The question here is at which pressure the lattice parameter c of KLaO2 (R-3m) reaches 18.014 Å, within 0.050 Å. I answered it with r2SCAN calculations in VASP. We were limited to runs at 0, 2.5, 5 and 7.5 GPa.

I started at 0 GPa. This gives 18.642 Å. So far the result is too high. Since pressure usually shortens the lattice parameters, the next setting should be 5 GPa. The run with 5 GPa gives 17.980 Å. The target is met at 5 GPa. The value there is 17.980 Å. The whole search used two runs. Interpolation between the runs suggests that 18.014 Å is reached exactly at about 4.74 GPa.